# Finding the right share of N replaced by S for a target lattice parameter c in VN (NiAs type)

For VN (NiAs type), I searched for the share of N replaced by S that sets its lattice parameter c to 5.36 Å, within 0.02 Å, using PET-OMAD-S in UPET 0.3.1. I could only run the calculations at 0, 5.56, 12.5 and 25 %, so the answer has to come from those settings.

The first calculation, at 0 %, comes out at 5.26 Å. Because I had started at an extreme setting and fallen short, there was only one direction left to go. I moved to 5.56 % and obtained 5.29 Å.

The linear estimate from the last two runs is about 18.5 %. The nearest setting I can use is 12.5 %, which gives 5.35 Å. This is within the tolerance, so the search is over.